This search concerns BN (wurtzite): which pressure brings its band gap to 5.162 eV, within 0.004 eV? Each run is a calculation with PBE in FLEUR. The crystal structures had been relaxed beforehand with a different method, PBEsol. Only the settings 0, 4, 8 and 16 GPa are available for runs.

Starting at 0 GPa, the result is 5.183 eV. Since the first run was made at an extreme setting and returned a value that was too high, the search can continue in one direction only. The next run used 4 GPa and gave 5.163 eV. The target is 5.162 eV, and this result falls within the tolerance. The search ends after two runs.